Which of 10 crystals that contain lithium has a band gap of 3.533 eV, to within 0.100 eV? The band gap is calculated with mBJ in VASP 6.6.1, one candidate at a time. The crystal structures had been relaxed beforehand with r2SCAN.

The mean atomic mass of each candidate is already known and is given in the table below.

| candidate | structure | mean atomic mass (u) |
|---|---|---|
| LiNbO2 | P6_3/mmc | 33.0 |
| Li2ZrO3 | C2/c | 25.5 |
| Li2BeSnS4 | I-4 | 33.7 |
| LiRePb2O6 | Fm-3m | 70.4 |
| Li2ZnGeTe2Se2 | P1 | 70.6 |
| NaLiB2C2 | P-6m2 | 12.6 |
| K2LiSbCl6 | Fm-3m | 42.0 |
| LiScO2 | I4_1/amd | 21.0 |
| LiNbO3 | R3c | 29.6 |
| Li7SbO6 | R3 | 19.0 |

Previous results for crystals that contain lithium suggest that a higher mean atomic mass generally accompanies a smaller band gap. The choice of candidate is guided by this. We begin with Li2ZrO3, and its band gap is found to be 4.949 eV. That is too high, so we turn to a crystal with a higher mean atomic mass: K2LiSbCl6, whose mean atomic mass is 42.0 u. It gives 3.617 eV. This is the crystal that meets the target of 3.533 eV, and we stop after two runs.